Exercise: which of 12 crystals of space group I-4m2 has a band gap of 1.93 eV, within 0.20 eV? The band gap is calculated with revPBE in GPAW, one candidate at a time. Structures: relaxed with PBEsol before the calculations reported here. The mean atomic mass of each candidate is already known:

```
candidate    mean atomic mass (u)
TiNbCN                         42
Zn2CdS3                        57
BaSrCu4O4                      54
ZrTiO4                         34
Zn2HgS3                        71
BaCaCu4O4                      50
Cd2HgTe3                      135
HfTiO4                         48
ZrHfGe2O8                      45
MgZn2S3                        42
ZrHfSiGeO8                     42
Sc2Al4GaBN8                    24
```

For crystals of space group I-4m2, earlier results show that those with a higher mean atomic mass mostly have a smaller band gap, so the choice follows mean atomic mass.

1. First, MgZn2S3. Its band gap comes out as 2.65 eV.
2. The result is above the target, so we move to a higher mean atomic mass and take Zn2CdS3, at 57 u. Result: 1.80 eV.

Its value matches 1.93 eV within the tolerance, so this is the crystal looked for.